The minimum direct gap of BN (wurtzite) as a function of strain along [0001] under uniaxial stress, with a search for a target value

Using PW91 in Elk 10.4.9, I searched for the strain along [0001] under uniaxial stress that gives BN (wurtzite) a minimum direct gap of 8.20 eV, within 0.04 eV. The calculations start from structures previously relaxed with PBEsol. Only the settings 0, +0.5, +1 and +1.5 % can be calculated here.

My first run is at 0 % and yields 8.34 eV. At the extreme setting used first, the computed value is too high. The remaining settings lie on a single side, and +1 % is taken next. It gives 8.27 eV. Still short of the target, though on the right track, I continue to +1.5 % and obtain 8.07 eV. No setting meets the tolerance. The target of 8.20 eV lies between the results for +1 % and +1.5 %, which are neighbours, but neither is close enough. The closest is +1 % with 8.27 eV, and a straight line between the two results reaches the target at about +1.18 %.